Among 14 crystals of space group I-42m, we searched for one with a mean nearest-neighbour distance of 2.7614 Å, within 0.0200 Å, calculating one candidate at a time with SevenNet at the SevenNet-l3i5+D3(BJ) level. For every candidate, the mean atomic mass was available beforehand and is given below.

| candidate | mean atomic mass (u) |
|---|---|
| Li2CdGeSe4 | 64 |
| AlGaAg2S4 | 55 |
| InAgSi2O6 | 37 |
| ZrHf2TiS8 | 63 |
| NaMn2InTe4 | 95 |
| NaLaSn2O6 | 50 |
| CdAu2GeSe4 | 112 |
| ZrHf2TiO8 | 52 |
| Hf3SnO8 | 65 |
| CaZr2PbO6 | 53 |
| ZrHf2TiSe8 | 94 |
| NaLaPb2O6 | 67 |
| Y2ScInF12 | 35 |
| ZnAg2SnS4 | 66 |

In earlier results for crystals of space group I-42m, crystals with a higher mean atomic mass mostly had a larger mean nearest-neighbour distance as well, which guides the selection here.

1. Calculated first, ZnAg2SnS4 has a mean nearest-neighbour distance of 2.4001 Å.
2. Being too low, this led us to a candidate with a higher mean atomic mass, namely NaMn2InTe4 (95 u), for which the calculation gives 2.7620 Å.

With this result, the search has found the crystal it was looking for, after two runs.